Runs with PBEsol in VASP 6.6.1 are used to find a crystal with a mean nearest-neighbour distance of 2.331 Å, within 0.030 Å. There are 13 crystals of space group Amm2 to choose from, and they are calculated one at a time.

Each candidate appears below with its known mean atomic mass.

```
candidate      mean atomic mass (u)
Ca3LaTaAl3O12                 35.65
Sc3BiS2O4                     47.20
BaTiO3                        46.64
TaWMoAs3                     114.25
BaCdSi2                       76.48
NbAlF8                        27.19
PtIrRuMo3                    129.37
Nb3Cu2TeS6                    60.48
Mg4AsBrCl4                    39.38
ZrGePb2O6                     67.42
Ga3SbN4                       48.37
PdPtSi                       109.86
Hf3CoRu2B3                    92.11
```

For crystals of space group Amm2, earlier results link mean atomic mass and mean nearest-neighbour distance. A higher value of one mostly comes with a higher value of the other. The choice of candidates follows this. A first calculation for Ga3SbN4 yields a mean nearest-neighbour distance of 1.982 Å. The result is too low. So the search turns to a higher mean atomic mass. The choice is Hf3CoRu2B3, at 92.11 u. Its result is 2.341 Å. This is within the tolerance. This crystal is the one sought.